At which strain along [001] under uniaxial stress does the band gap of SiGe (Pm) reach 0.50 eV, to within 0.01 eV? Calculations with r2SCAN in VASP are used to find out. All structures had first been relaxed with PBEsol, and the calculations were then done on them. A run may be requested at -3, -2, -1 and 0 %, but not at any other setting.

At 0 %, the starting point, the result is 0.55 eV. With the first setting already at the limit of the range and its result too high, every remaining candidate lies on one side. Next in line is -2 %, with a result of 0.42 eV. The last two points, joined by a straight line, reach the target at about -0.8 %. The closest available setting, -1 %, gives 0.50 eV. This meets the target. The setting sought is -1 %, where the value is 0.50 eV, and three runs were needed to find it.